### The strain along [100] under uniaxial stress at which GeO2 (rutile) reaches a chosen volume per atom

At which strain along [100] under uniaxial stress does GeO2 (rutile) have a volume per atom of 9.408 Å³, within 0.006 Å³? To find out, we run PBEsol+D3(BJ) calculations in GPAW at several settings. Here the available settings are -2, -1, 0, +1 and +2 %, and results exist for no others.

The search opens with a run at 0 %, which gives 9.383 Å³. We know that stretching a crystal usually gives it more volume. With the value so far too low, this tells us to continue with +1 %, and that run yields 9.408 Å³. This meets the target of 9.408 Å³ within the tolerance, which ends the search.